Pressure as a handle on the maximum zone-centre phonon frequency without LO shift of CaTiO3 (cubic perovskite)

Let's find, for CaTiO3 (cubic perovskite), the pressure at which the maximum zone-centre phonon frequency without LO shift is 652.9 cm⁻¹, allowing 4.0 cm⁻¹ either way. The calculations are done with LDA in VASP 6.6.1. Here the choice is fixed in advance: a run is possible at 0, 1.5, 3 and 6 GPa and at no other setting.

Starting with 0 GPa, the result is 623.5 cm⁻¹. Look at where we started: an end of the range, and the value was already too low. Only one direction is left, so we go to 1.5 GPa, which gives 634.4 cm⁻¹. A straight line through the last two runs hits the target at about 4.0 GPa. The nearest available setting is 3 GPa, and there we get 645.0 cm⁻¹. Right direction, but not far enough yet. Next is 6 GPa, further along, with 665.5 cm⁻¹. That leaves us with no match. The neighbours 3 GPa and 6 GPa straddle 652.9 cm⁻¹ without either meeting the tolerance. Closest is 3 GPa, with 645.0 cm⁻¹. If we just draw a straight line between their results, it reaches 652.9 cm⁻¹ around 4.2 GPa.